### Worked exercise: searching crystals that contain sulfur for a given density

The task is to find, among 17 crystals that contain sulfur, a crystal with a density of 8.37 g/cm³, within 0.30 g/cm³. The density is computed for one candidate after another, using PBEsol+D3 in GPAW 26.7.0. Each candidate's mean atomic mass is given below. These values are known before the search begins.

| candidate | structure | mean atomic mass (u) |
|---|---|---|
| MgS | zinc blende | 28.18 |
| PtS | P4_2/mmc | 113.57 |
| MgCdS2 | P4/mmm | 50.21 |
| ZnS | zinc blende | 48.72 |
| TaSeS | P3m1 | 97.33 |
| TaS2 | CdI2 type | 81.69 |
| WSeS | P-3m1 | 98.29 |
| MgS | wurtzite | 28.18 |
| PtS2 | CdI2 type | 86.40 |
| MgS | rock salt | 28.18 |
| ZrS | rock salt | 61.64 |
| TaS2 | P6_3/mmc | 81.69 |
| Zn2SeS | P-4m2 | 60.45 |
| Cd2SeS | P3m1 | 83.96 |
| MgS3 | Pmm2 | 30.12 |
| CdS | wurtzite | 72.23 |
| MoS2 | P-3m1 | 53.36 |

Among crystals that contain sulfur, a higher mean atomic mass mostly goes with a higher density. This is known from earlier results. It helps us choose the next candidate. First we take MgS (zinc blende). Its density is 2.12 g/cm³. Too low. Next comes TaSeS, with a higher mean atomic mass of 97.33 u. It yields 8.52 g/cm³. This lies within the tolerance. The search therefore stops at this crystal.